In this example we ask at which pressure the lattice parameter a of LaClO (P4/nmm) reaches 4.0518 Å, within 0.0030 Å. We answer the question with calculations using PBEsol in VASP. The available settings are limited to 0, 1.5, 3 and 4.5 GPa, and the answer must be sought among these.

We begin at 4.5 GPa and obtain 4.0138 Å. The value so far is too low. We know that pressure usually shortens the lattice parameters, so the next setting to try is 1.5 GPa. It gives 4.0509 Å. With this result the target is met within the tolerance. In total the search required two runs.